The mean nearest-neighbour distance of B2PN (Cmm2) is to be brought to 1.5653 Å, within 0.0006 Å, by choosing the pressure. Calculations use GFN1-xTB in tblite 0.8.0. Only the settings 0, 1.5, 3, 4.5 and 6 GPa are available for calculation.

The search starts at 0 GPa, which gives 1.5670 Å.

The search has so far given a value that is too high. We used the fact that pressure usually brings the atoms closer together to choose the next setting. That setting is 1.5 GPa. The result is 1.5642 Å. The results for 0 GPa and 1.5 GPa lie on either side of the target of 1.5653 Å. These two settings are neighbours in the available set. Both results miss the tolerance. The nearer one belongs to 1.5 GPa and equals 1.5642 Å. The target would be reached at about 0.9 GPa on a straight line between them.